Tuning the volume per atom of CoAuAs2 (P-3m1) through the biaxial strain in the (10-10) plane

The task is to determine the biaxial strain in the (10-10) plane that brings the volume per atom of CoAuAs2 (P-3m1) to 17.576 Å³ ± 0.030 Å³, by calculations with PBE in GPAW 26.7.0. Runs can be performed at -1.5, 0, +1.5 and +3 % and at no other settings.

Starting at 0 %, the calculation returns 17.169 Å³.

It is established that stretching a crystal usually gives it more volume. With the value so far too low, the search continues at +3 %. The result is 17.582 Å³.

This is within the tolerance, and the search ends.